Among 11 films with (100) faces that contain tin, which has a work function of 4.174 eV? We accept a deviation of 0.030 eV. The work function comes from PBE calculations in the unnamed plane-wave code, one candidate at a time.

Each candidate's mean nearest-neighbour distance, taken from earlier calculations:

\begin{tabular}{lrrr}
\hline
candidate & crystal structure & film & mean nearest-neighbour distance (Å) \\
\hline
CuAuSn4Bi4(100) & C2 & 6.6 Å & 2.725 \\
AuPdSn8(100) & C222 & 13.2 Å & 2.775 \\
InPd6Sn2Sb3(100) & – & 8 Å, Sn at the surface & 2.717 \\
NbMnGe2Sn2(100) & – & 8 Å, Sn at the surface & 2.678 \\
Mn3Fe3Ge8Sn4(100) & – & 9 Å, Sn at the surface & 2.531 \\
SnPb4S5(100) & I4/mmm & 6.3 Å & 2.748 \\
ZnSnN2(100) & Pca2\_1 & 14.8 Å & 2.022 \\
Si4Ge4SnC(100) & Imm2 & 5.7 Å & 2.264 \\
Ru4Si2GeSn(100) & – & 10 Å, Sn at the surface & 2.459 \\
Ti2NiSn(100) & Ama2 & 4.6 Å & 2.505 \\
Si2Ge3Sn6Pb(100) & C2 & 19.9 Å & 2.680 \\
\hline
\end{tabular}

In films with (100) faces that contain tin, a larger mean nearest-neighbour distance tends to come with a smaller work function. Earlier results show this, and it steers the next pick. Starting with Mn3Fe3Ge8Sn4(100), we obtain 4.221 eV. We need to come down, so we choose NbMnGe2Sn2(100), whose mean nearest-neighbour distance is larger, at 2.678 Å. This gives 4.400 eV. The result for NbMnGe2Sn2(100) moved away from the target, against the rule of thumb. So mean nearest-neighbour distance is not all that counts. The search goes on. Since the value is too high, the next candidate has a larger mean nearest-neighbour distance. That is AuPdSn8(100), with 2.775 Å. Its result is 4.165 eV. This crystal fits. No further candidate is needed.